## Search over strain along the line at right angles to a shortest lattice vector under uniaxial stress for a target minimum direct gap in GaTe (single layer)

Using GPAW with HSE06@PBE, we look for the strain along the line at right angles to a shortest lattice vector under uniaxial stress at which the minimum direct gap of GaTe (single layer) comes to 2.173 eV, to within 0.030 eV. All crystal structures had been relaxed with PBE before these calculations. At settings other than 0, +1.5, +3 and +6 %, no runs can be done.

The search begins at 0 %, with a result of 2.324 eV.

Too high: that was the outcome of the first run, made at the end of the available range. With the search now confined to one side, +1.5 % is tried next and gives 2.180 eV. This falls within the tolerance, so the search for 2.173 eV ends with two runs.